Setting the volume per atom of MnFe2CoNi8 (Pmm2) through the biaxial strain in the (010) plane

We want to know at which biaxial strain in the (010) plane the volume per atom of MnFe2CoNi8 (Pmm2) comes to 11.25 Å³, give or take 0.01 Å³. The calculations were done with PET-OMat-S in UPET 0.3.1. I should say that runs are possible at -0.8, 0, +0.8 and +1.6 % and at nothing in between.

The first run was at 0 %, with a result of 11.10 Å³. The value so far is too low. Since stretching a crystal usually gives it more volume, the next setting belongs on the side that corrects this, so I tried +0.8 %, which gives 11.17 Å³.

A linear estimate from the last two runs gives about +1.71 %. The next run was therefore at +1.6 %, the nearest available setting, with a result of 11.25 Å³. This result is close enough to 11.25 Å³, so no further runs are needed. The search took three runs in total.